The question for this entry: which of 12 films with (10-10) faces has an electron affinity of 4.39 eV, within 0.07 eV? We calculate the electron affinity with LDA in VASP 6.6.1, one candidate at a time. The table below lists the band gap of each candidate, taken from earlier calculations.

| candidate | crystal structure | film | band gap (eV) |
|---|---|---|---|
| Ga3As2P(10-10) | – | 10 Å, P at the surface | 1.138 |
| InSb(10-10) | wurtzite | 15.7 Å | 0.373 |
| ScAlN2(10-10) | R-3m | 3.5 Å | 1.640 |
| AlN(10-10) | wurtzite | 16.1 Å | 2.783 |
| InN(10-10) | wurtzite | 6.1 Å | 0.585 |
| Cd3Se2S(10-10) | – | 11 Å, S at the surface | 1.180 |
| GeSn(10-10) | wurtzite | 7.4 Å, H-capped | 0.763 |
| SiO2(10-10) | R32 | 4.6 Å | 3.559 |
| GaAs(10-10) | wurtzite | 6.9 Å | 1.036 |
| InP(10-10) | wurtzite | 14.2 Å | 0.904 |
| CdO(10-10) | wurtzite | 9.3 Å | 0.306 |
| MgS(10-10) | P6_3mc | 10.3 Å | 2.420 |

For films with (10-10) faces, earlier results show an electron affinity that is mostly smaller where the band gap is larger. We let this guide which candidate to try.

1. We start with SiO2(10-10), which gives 3.85 eV.
2. To bring the value up we choose a smaller band gap: AlN(10-10) has 2.783 eV and gives 3.11 eV.
3. With AlN(10-10) we went further from the target instead of closer. The band gap clearly does not decide everything, but we continue. To bring the value up we choose a smaller band gap: GaAs(10-10) has 1.036 eV and gives 4.09 eV.
4. Fitting a straight line to the last two results gives an estimated band gap of 0.501 eV. InN(10-10), at 0.585 eV, is the best match left. It yields 4.85 eV.
5. Drawing a straight line through the last two points, we expect the target near a band gap of 0.858 eV. So we take InP(10-10) (0.904 eV) and get 4.38 eV.

That is close enough to 4.39 eV, and this crystal is the one we were after.